Which strain along [100] under uniaxial stress gives LaHfNO2 (I2_12_12_1) the effective hole mass we want

At what strain along [100] under uniaxial stress does LaHfNO2 (I2_12_12_1) reach an effective hole mass of 1.13 mₑ, to within 0.01 mₑ? I run PBEsol calculations in VASP 6.6.1 to answer that. I can run the calculations at -1, -0.5, 0, +0.5 and +1 % and at no other settings.

The first run, at 0 %, gives 1.11 mₑ. Too low so far, and one point does not show which way to move. A second run at +0.5 % gives 1.09 mₑ.

Drawing a straight line through the last two results, I expect the target near -0.50 %. I run the nearest available setting, -0.5 %, and get 1.14 mₑ. That is within the tolerance, and the search stops here.